Screening crystals that contain copper by mean nearest-neighbour distance

This part of the data set looks for a crystal among 12 crystals that contain copper whose mean nearest-neighbour distance is 2.6696 Å, to within 0.0300 Å. Candidates are calculated one after the other with PBE in CP2K 2026.2. Before any calculation of the target property, the mean atomic mass of every candidate was already available, as listed below.

```
candidate   structure  mean atomic mass (u)
CuPdSn2          Pmma                101.85
YCu2SiGe         I4mm                 63.34
InCuSn2P4         I-4                 67.46
InCuSn2         P-6m2                103.95
AlNiCu           Pmmm                 49.74
LaNi4Cu         P-6m2                 72.87
TiCu           P4/nmm                 55.71
CuBiH4           Cmmm                 46.09
AlCu2Ag         F-43m                 65.49
ScIn2Cu3O6       C2/m                 46.77
LaCuO2           R-3m                 58.61
CuAgRu2          P2/m                 93.39
```

In earlier results for crystals that contain copper, a larger mean nearest-neighbour distance mostly appears together with a higher mean atomic mass, and the search used this relation to decide which candidates to calculate. The first candidate is ScIn2Cu3O6, which gives 1.9433 Å. The result is too low. A crystal with a higher mean atomic mass is chosen next, namely CuAgRu2, with 93.39 u, and the calculation gives 2.6894 Å. This crystal is therefore the one the search was looking for, found after two runs.